Searching crystals that contain hydrogen for a wanted bulk modulus

Here is how I searched 10 crystals that contain hydrogen for a bulk modulus of 9.08 GPa, within 0.70 GPa. The runs used r2SCAN+D3(BJ) in the unnamed code, one candidate at a time.

Earlier calculations give the volume per atom for each candidate:

```
candidate             volume per atom (Å³)
PH2SeC8F3 (P-1)                       12.7
TeH4CN2 (P2_1/c)                      14.3
HgH4C3NF2 (P-1)                        9.8
PH13C16O2 (P-1)                        9.4
PTeH2C8F3 (P-1)                       13.4
HgH4C3I2N (P-1)                       17.7
CaMgH4O4 (C2/m)                        9.2
HgH4C3NCl2 (P-1)                      13.7
CuH12C4N20F2 (P4nc)                    8.9
CuH12C4Br2N20 (P4nc)                  10.6
```

Earlier results for crystals that contain hydrogen show that those with a larger volume per atom mostly have a lower bulk modulus. I used that to pick the next candidate. The first candidate was CaMgH4O4. Its bulk modulus came out at 49.62 GPa. Too high. Next was TeH4CN2, with a larger volume per atom of 14.3 Å³. The result was 12.21 GPa. The result was above the target. So I went to a larger volume per atom and chose HgH4C3I2N (17.7 Å³). That gave 9.37 GPa. That matches 9.08 GPa within the tolerance. This is the one. It took three runs.